For 14 crystals of three elements, the question is which one has a volume per atom of 17.87 Å³, give or take 0.70 Å³. The volume per atom of each candidate is calculated in turn with rev-vdW-DF2 in VASP. Known values of mean atomic mass for all candidates are listed here.

| candidate | structure | mean atomic mass (u) |
|---|---|---|
| NbMoSe4 | Cm | 84.12 |
| HfVSe4 | C2/m | 90.89 |
| ScTaS6 | Pm | 52.28 |
| SeSI4 | Cmmm | 103.11 |
| CrBrO | Pmmn | 49.30 |
| VMoO5 | P4/n | 32.41 |
| Ge4Se3S | Pmc2_1 | 69.94 |
| Sc4PbTe7 | P-3m1 | 106.69 |
| NbWO4 | I-4m2 | 56.79 |
| MgGe2O3 | P4mm | 36.26 |
| SiPbAs2 | R3m | 96.28 |
| WSnSe4 | P-3m1 | 103.07 |
| TiMoS4 | P-6m2 | 45.34 |
| Nb2CS2 | R-3m | 52.39 |

Among crystals of three elements, a higher mean atomic mass has mostly gone with a larger volume per atom in earlier results, and the search uses this as a guide. The first candidate is SeSI4, and its volume per atom comes out as 38.76 Å³. Too high. The search turns to VMoO5, whose mean atomic mass of 32.41 u is lower, and finds 13.38 Å³. A straight line through the last two results puts the target at a mean atomic mass of about 44.92 u. Of the remaining candidates, TiMoS4 comes nearest (45.34 u), and it gives 18.33 Å³. This is the crystal that was looked for, so the search ends here.